Calculations with PBEsol in VASP were used to determine at which volume per atom the pressure of KI (CsCl type) came to 1.6 GPa, within 0.1 GPa. The calculations were restricted to the settings 34.769, 36.349, 37.908, 41.09 and 42.671 Å³, and no other values were accessible.

The search began at 41.09 Å³, which gave -1.0 GPa. The value so far was too low. Since a smaller volume means a higher pressure, the next run used 37.908 Å³, which gave 0.1 GPa. A straight line through the last two runs reached the target at about 33.6 Å³. The nearest available setting was 34.769 Å³, which gave 1.6 GPa. This was within the tolerance, and the search ended there.